## Matching a wanted effective hole mass within crystals that contain scandium

PBEsol calculations in ABINIT, one candidate at a time, are used to find which of 16 crystals that contain scandium has an effective hole mass of 1.293 mₑ to within 0.070 mₑ. From earlier calculations, the band gap of each candidate is known:

<table>
<tr><th>candidate</th><th>structure</th><th>band gap (eV)</th></tr>
<tr><td>ScAl2N3</td><td>P3m1</td><td>2.84</td></tr>
<tr><td>ScZn2Al3O8</td><td>R-3m</td><td>3.65</td></tr>
<tr><td>YScP2O8</td><td>I-4m2</td><td>4.39</td></tr>
<tr><td>YScGaN3</td><td>P3m1</td><td>0.72</td></tr>
<tr><td>Sc2AlGaS6</td><td>R3</td><td>1.46</td></tr>
<tr><td>ScAlIn2N4</td><td>R-3m</td><td>1.73</td></tr>
<tr><td>YSc2InN4</td><td>C2/m</td><td>0.87</td></tr>
<tr><td>ScGaIn2O6</td><td>R3</td><td>2.37</td></tr>
<tr><td>Sc3AlIn2N6</td><td>P3m1</td><td>0.60</td></tr>
<tr><td>YScGaN3</td><td>Imm2</td><td>0.88</td></tr>
<tr><td>ScBN2</td><td>P3m1</td><td>1.96</td></tr>
<tr><td>Sc5InN6</td><td>P-6m2</td><td>1.05</td></tr>
<tr><td>LuYScAlO6</td><td>R3</td><td>4.40</td></tr>
<tr><td>ScAlN2</td><td>P4/mmm</td><td>0.61</td></tr>
<tr><td>ScZnInO4</td><td>R3m</td><td>1.77</td></tr>
<tr><td>ScAlO3</td><td>P6_3/mmc</td><td>2.82</td></tr>
</table>

The choice of candidates follows a trend seen earlier for crystals that contain scandium. Those with a larger band gap mostly have a larger effective hole mass.

ScAlO3 is calculated first and gives 0.846 mₑ.

To bring the value up, ScZn2Al3O8 is chosen for its larger band gap (3.65 eV). Result: 1.333 mₑ.

This crystal meets the target within the tolerance. The search stops here.